Screening of crystals of three elements for a chosen elastic constant C33

Which of 8 crystals of three elements comes to an elastic constant C33 of 674 GPa, within 10 GPa? Calculations with PET-OMAD-S in UPET 0.3.1, made one candidate at a time, answer this.

For each candidate, the mean nearest-neighbour distance was already available from earlier calculations. These values are as follows.

<table>
<tr><th>candidate</th><th>mean nearest-neighbour distance (Å)</th></tr>
<tr><td>AlMoN2 (R-3m)</td><td>2.04</td></tr>
<tr><td>Ti3SiC2 (P6_3/mmc)</td><td>2.19</td></tr>
<tr><td>Zn4CdS5 (I-4m2)</td><td>2.34</td></tr>
<tr><td>ZnHgS2 (R3m)</td><td>2.37</td></tr>
<tr><td>SrRu2P2 (I4/mmm)</td><td>2.50</td></tr>
<tr><td>Ga2PdSi2 (P-3m1)</td><td>2.48</td></tr>
<tr><td>Ga2PN (P-4m2)</td><td>2.10</td></tr>
<tr><td>TiTaAl2 (P4/mmm)</td><td>2.79</td></tr>
</table>

Among crystals of three elements, a larger mean nearest-neighbour distance has mostly gone with a lower elastic constant C33 in earlier results. This guided the choice of candidates. A first calculation for Ti3SiC2 gave 340 GPa. The value was too low. AlMoN2 has a smaller mean nearest-neighbour distance (2.04 Å) and gave 668 GPa. The calculation for AlMoN2 gave 668 GPa, which meets the target of 674 GPa.